## Dependence of the band gap of GeSnN2 (Ima2) on biaxial strain in the (010) plane

The aim was to find the biaxial strain in the (010) plane for which the band gap of GeSnN2 (Ima2) equals 1.77 eV within 0.02 eV. All runs used PBE0@PBE in GPAW. The crystal structures had previously been relaxed with PBE. Calculations are available only at the following settings: -3, -1.5, 0, +1.5 and +3 %.

At -3 %, the calculation gives 1.73 eV.

The first run used the extreme setting and returned a value that was too low. This left settings on a single side of it, of which 0 % was tried next. The result was 1.89 eV.

The target lies between the results at -3 % and 0 %, so the next run was made at -1.5 %. It gives 1.82 eV.

The search ends without a setting that meets the tolerance. The target of 1.77 eV falls between the results obtained at -3 % and -1.5 %, which are adjacent among the available settings. The nearest value, 1.73 eV, belongs to -3 %. A straight line between the two results would reach the target at about -2.3 %.

The calculations described above are listed in the following table in the order in which they were performed.

```
strain (%),band gap (eV)
-3,1.73
0,1.89
-1.5,1.82
```